Calculations with PBE in VASP were used to locate the strain along [100] under uniaxial stress at which the minimum optical phonon frequency of CaMgF4 (Cmmm) came to 78.39 cm⁻¹, within 0.50 cm⁻¹. Only the settings 0, +1.2, +2.4 and +3.6 % were available for the calculations.

The first run, at +1.2 %, gave 72.24 cm⁻¹. The value so far was too low, so a second calculation was performed at 0 % to determine the direction. This gave 68.35 cm⁻¹. A linear estimate from the last two runs placed the target near +3.1 %. The run at +3.6 %, the closest available setting, yielded 78.64 cm⁻¹. The target of 78.39 cm⁻¹ was thus met within the tolerance, and no further runs were made.